Calculations with CP2K 2026.2 at the PBE level are used to find the pressure at which Ga4InP5 (R3m) has a volume per atom of 21.79 Å³ ± 0.03 Å³. The permitted settings are 0, 0.5, 1 and 1.5 GPa. No other values can be requested.

The search starts at 0 GPa, which gives 22.14 Å³. 0.5 GPa is chosen next. The value so far is too high, and pressure lowers the volume per atom. The run with 0.5 GPa gives 21.99 Å³. A linear estimate based on the last two runs gives 1.17 GPa. The closest available setting is 1 GPa. It yields 21.84 Å³. Right direction, insufficient step. Next run at 1.5 GPa: 21.70 Å³. Result: no setting within the tolerance. Neighbouring settings 1 GPa and 1.5 GPa give values on either side of 21.79 Å³. The nearer one is 1 GPa, at 21.84 Å³. Interpolating linearly, 21.79 Å³ would be reached at about 1.18 GPa.